Picking one of the crystals that contain indium by its shear modulus

I searched 9 crystals that contain indium for one with a shear modulus of 40 GPa, allowing 2 GPa either way. The shear modulus of each candidate came from a separate SevenNet-0 calculation in SevenNet. Earlier calculations give the formation energy for every candidate, listed here:

| candidate | structure | formation energy (eV/atom) |
|---|---|---|
| Al2In3AsP4 | Cm | -0.366 |
| ScInO3 | R3c | -2.556 |
| In8Ag3Au | Pm-3m | -0.099 |
| Al2In3P5 | Imm2 | -0.380 |
| AlInCu2O4 | C2/m | -1.589 |
| Ga3InSb2AsP | Cm | -0.201 |
| Sc3Al2InN6 | P3m1 | -1.241 |
| YAlIn2N4 | P3m1 | -0.581 |
| Al5In3O12 | P1 | -2.401 |

For crystals that contain indium, earlier results suggest a trend: the formation energy and the shear modulus tend to move in opposite directions, so those with a higher formation energy mostly have a lower shear modulus. This guides which one to pick.

Starting with Al2In3AsP4, the calculated shear modulus is 29 GPa. The value is too low. Going to a lower formation energy leads to Al2In3P5 at -0.380 eV/atom, which gives 30 GPa. Since the value falls short, the next candidate is YAlIn2N4, whose formation energy of -0.581 eV/atom is lower. The result is 41 GPa. This is close enough to the target of 40 GPa, so the search ends here, after three runs.